Target minimum direct gap of MgTe (wurtzite): scan over thickness of a film with (11-20) faces

The task was to find the thickness of a film with (11-20) faces at which the minimum direct gap of MgTe (wurtzite) reached 2.69 eV, within 0.01 eV. This was answered with calculations using PBE in VASP. The available settings were 6.9, 9.2, 11.5 and 13.8 Å, and no runs were made at other values.

At 11.5 Å, the first calculation gave 2.60 eV.
Because the value was too low and one run could not tell the direction, the next run was placed at 13.8 Å. It gave 2.56 eV.
Because the last step went the wrong way, we ran the calculation at 6.9 Å on the other side and obtained 2.69 eV.
That result was close enough to 2.69 eV, so the search stopped after three runs.